**Search over thickness of a film with (11-20) faces for a target work function of Nb2WCN2 (P3m1)**

Using CP2K 2026.2 with PBE, I looked for the thickness of a film with (11-20) faces at which the work function of Nb2WCN2 (P3m1) came to 4.221 eV, allowing a deviation of 0.008 eV. Runs were possible at 4.4, 5.9, 7.4 and 8.8 Å and at no other settings.

The first run, at 4.4 Å, gave 4.025 eV.

The result from the first run, made at an end setting, was too low. Because no setting existed past that end, the search could only continue in one direction, and 7.4 Å gave 4.226 eV.

That was within the tolerance of the target, so the search stopped there.